This entry searches 13 crystals that contain magnesium for a density of 7.1 g/cm³. A deviation of 0.2 g/cm³ is accepted. Each candidate is calculated in turn with SevenNet-0 in SevenNet.

For each candidate, the mean atomic mass is known in advance:

| candidate | structure | mean atomic mass (u) |
|---|---|---|
| MgTiO3 | P4mm | 24 |
| MgBi2O6 | P-42_1m | 60 |
| Mg4Ta2Se9 | P-3c1 | 78 |
| Mg3CdS4 | P3m1 | 39 |
| MgO | Pm-3n | 20 |
| Mg5Cd2O7 | C2/m | 33 |
| MgSn4Se2S3 | Cm | 75 |
| MgHfO3 | R-3 | 50 |
| CaMgMnO4 | I4mm | 26 |
| Mg2MnB6 | C2/m | 19 |
| MgCdTeS | P3m1 | 74 |
| MgZnIn4N4F4 | F-43m | 49 |
| Mg4CdO5 | Immm | 29 |

This search draws on earlier results for crystals that contain magnesium. In those, the density was mostly higher when the mean atomic mass was higher. The next candidate is chosen accordingly. For Mg2MnB6, the first candidate, the density is 3.7 g/cm³. The target is higher. Hence MgBi2O6 is tried, whose mean atomic mass is higher at 60 u. Its value is 7.2 g/cm³. This crystal meets the target of 7.1 g/cm³. The search ends here.